# Control of change in volume per atom in RuSn2 (I4/mcm) by pressure

We determine, with PBEsol calculations in VASP, the pressure that brings the change in volume per atom of RuSn2 (I4/mcm) to -10.6 % within 0.4 %. The available settings are limited to 5, 10, 15 and 20 GPa.

The first run, at 5 GPa, gives -3.3 %. Settings on only one side remain after the first run, at an extreme setting, returned a value that is too high. Running 10 GPa next gives -6.1 %.

A straight line through the two latest runs meets the target at roughly 18.0 GPa. The next run is therefore at 20 GPa, the nearest available setting, giving -10.5 %. With this result inside the tolerance, the search is complete after three runs.